The task is to pick, from 14 crystals that contain magnesium, a crystal whose minimum direct gap is 4.40 eV, give or take 0.10 eV. Each candidate is calculated in turn with EV93, using VASP. Before these calculations, the crystal structures had been relaxed with r2SCAN.

For each candidate, the mean atomic mass is already available. The table below lists it.

```
candidate    structure  mean atomic mass (u)
MgCd4Te3Se2        R3m                 101.5
MgSiAs2          I-42d                  50.6
MgSe         rock salt                  51.6
MgO2              Pa-3                  18.8
MgSnPbS3          P3m1                  74.4
Mg2GaIn3O8        R-3m                  42.2
Mg2CdSeS2       Cmc2_1                  50.7
MgHgTe2          I-42d                 120.0
La2MgSiO6          R-3                  42.6
MgAl2Se4         I-42m                  56.3
MgGeSnS3          P3m1                  52.0
MgIn2Se4         I-42m                  81.4
MgGa2Se4         I-42m                  68.5
MgCdSnS3          P3m1                  58.6
```

Let us use what is already known about crystals that contain magnesium. For these crystals, earlier results show that a higher mean atomic mass mostly comes with a smaller minimum direct gap, and this helps us decide which candidate to try.

1. First we take MgCd4Te3Se2, for which the minimum direct gap is 0.92 eV.
2. Too low. So the next pick has a lower mean atomic mass. MgO2, with 18.8 u, gives 4.43 eV.

Because this result is within the tolerance, this crystal is the one we were looking for.